Among 9 films that contain niobium, a crystal with a density of states near the Fermi level within 0.01 states/eV per atom of 0.46 states/eV per atom is sought. Each candidate is calculated in turn with PBEsol, using VASP.

Values of the mean nearest-neighbour distance for all candidates were available from earlier calculations and are collected below.

| candidate | crystal structure | film | mean nearest-neighbour distance (Å) |
|---|---|---|---|
| Nb3WC4(110) | – | 13 Å, W at the surface | 2.153 |
| Nb2MnCrP2(100) | Pmn2_1 | 5.3 Å | 2.387 |
| TaNbW(001) | – | 14 Å, Nb at the surface | 2.745 |
| Ta2Nb3B5(001) | – | 8 Å, Ta at the surface | 2.067 |
| Ta2NbC3(10-10) | P-3m1 | 10.9 Å | 2.114 |
| Nb2AsP(100) | Imm2 | 8.4 Å | 2.480 |
| ZrHfNbN3(110) | I4mm | 6.7 Å | 2.159 |
| Ti3Nb3Se2O10(100) | – | 10 Å, Se at the surface | 2.024 |
| NbSb2(110) | C2/m | 10.0 Å | 2.815 |

Earlier results for films that contain niobium show that those with a larger mean nearest-neighbour distance mostly have a higher density of states near the Fermi level. This trend guides the choice of candidates. A first calculation for Ta2Nb3B5(001) gives 0.27 states/eV per atom. The result falls short of the target. The next candidate therefore has a larger mean nearest-neighbour distance: Nb2MnCrP2(100) (2.387 Å), which gives 0.86 states/eV per atom. A straight line through the last two results puts the target at a mean nearest-neighbour distance of about 2.170 Å. Of the remaining candidates, ZrHfNbN3(110) comes nearest (2.159 Å) and gives 0.46 states/eV per atom. This crystal meets the target of 0.46 states/eV per atom within the tolerance, and the search stops.